Using MACE-MPA-0 in MACE, we determine at which share of Pd replaced by Pt the maximum zone-centre vibration frequency of Pd2SiGe (Pmn2_1) comes to 315.6 cm⁻¹, within 2.0 cm⁻¹. For this question, results exist at 25, 50, 75 and 100 % only.

Run one is made at 75 %. It gives 349.0 cm⁻¹. This is too high, and with only one run it is not yet clear which way to go. A second run is therefore made at 50 %, giving 339.6 cm⁻¹.

The value came closer to the target but did not reach it, so the next run is at 25 %, further along. The result is 314.9 cm⁻¹. At 25 % the result, 314.9 cm⁻¹, lies close enough to 315.6 cm⁻¹, and the search ends after three runs. Between the calculated points, an interpolation places exactly 315.6 cm⁻¹ at roughly 25.7 %.